To identify which of 15 crystals of space group C2/m had a formation energy of −0.723 eV/atom within 0.060 eV/atom, the candidates were calculated individually with PET-OMAD-S in UPET. For all candidates, the mean atomic mass was available beforehand. The values are listed below.

```json
[
  {"candidate": "Hf6C5", "mean atomic mass (u)": 102.82},
  {"candidate": "Ta2Nb2V3N7", "mean atomic mass (u)": 57.04},
  {"candidate": "NbSb2", "mean atomic mass (u)": 112.14},
  {"candidate": "ZrMo5N6", "mean atomic mass (u)": 54.58},
  {"candidate": "Hf4Ti3N7", "mean atomic mass (u)": 68.26},
  {"candidate": "Cd2Pb3Te5", "mean atomic mass (u)": 148.44},
  {"candidate": "Sc3Al2N5", "mean atomic mass (u)": 25.89},
  {"candidate": "Ti5Nb2N7", "mean atomic mass (u)": 37.37},
  {"candidate": "Hf4CN3", "mean atomic mass (u)": 96.00},
  {"candidate": "Hf3TiNb2N6", "mean atomic mass (u)": 71.10},
  {"candidate": "Zr2V2ReW", "mean atomic mass (u)": 109.06},
  {"candidate": "ZrHfTi2S8", "mean atomic mass (u)": 51.83},
  {"candidate": "BaZnPdAs2", "mean atomic mass (u)": 91.79},
  {"candidate": "Ti6Al5Ga", "mean atomic mass (u)": 40.99},
  {"candidate": "Y9ScIn2N12", "mean atomic mass (u)": 51.78}
]
```

Among crystals of space group C2/m, a higher mean atomic mass had been found mostly to go with a higher formation energy in earlier results. The search made use of this trend. Sc3Al2N5 was calculated first, and its formation energy was found to be −1.721 eV/atom. The value lay below the target, so the search moved to a higher mean atomic mass. For BaZnPdAs2, with 91.79 u, the calculation gave −0.690 eV/atom. With this result the search was complete, as the crystal met the target.